The question is which of 12 crystals of space group R3m has an elastic constant C13 of 35.7 GPa, to within 2.0 GPa. To answer it, we calculate the elastic constant C13 candidate by candidate, using PET-MAD-S 1.6 in UPET 0.3.1. Each candidate's mean nearest-neighbour distance is known from earlier calculations, as shown in this table:

| candidate | mean nearest-neighbour distance (Å) |
|---|---|
| HfSiC2 | 1.958 |
| Ga4InSb3As2 | 2.577 |
| Rb2SI3Br3 | 2.888 |
| ZrHf2PC | 2.407 |
| Si4GeSn3 | 2.499 |
| NaAsTeSe | 2.848 |
| CdHgTeS | 2.637 |
| Si7Ge3 | 2.370 |
| AlSbPN | 2.127 |
| AlGa4As2P3 | 2.383 |
| AlB4N5 | 1.571 |
| Hg5Se2S3 | 2.600 |

Here is a helpful pattern from earlier results: among crystals of space group R3m, the elastic constant C13 mostly falls as the mean nearest-neighbour distance rises. So we let the mean nearest-neighbour distance guide our choice.

We begin with Si7Ge3, and the result is 40.2 GPa.

That is too high, so next we try a crystal with a larger mean nearest-neighbour distance: ZrHf2PC, whose mean nearest-neighbour distance is 2.407 Å. It gives 70.9 GPa.

Here the rule of thumb fails, since ZrHf2PC gives a value further from the target. The mean nearest-neighbour distance is not all that matters, so we keep searching. We are above the target, which points to a larger mean nearest-neighbour distance. The next candidate is Rb2SI3Br3, with a mean nearest-neighbour distance of 2.888 Å, and it gives 6.6 GPa.

A linear estimate based on the last two results points to a mean nearest-neighbour distance of about 2.670 Å. We pick CdHgTeS, whose mean nearest-neighbour distance of 2.637 Å is nearest among the remaining crystals, and get 32.2 GPa.

If we draw a straight line through the last two results, the target falls at a mean nearest-neighbour distance of about 2.603 Å. The closest remaining candidate is Hg5Se2S3 (2.600 Å), which gives 36.5 GPa.

We have found our crystal, so the search is finished.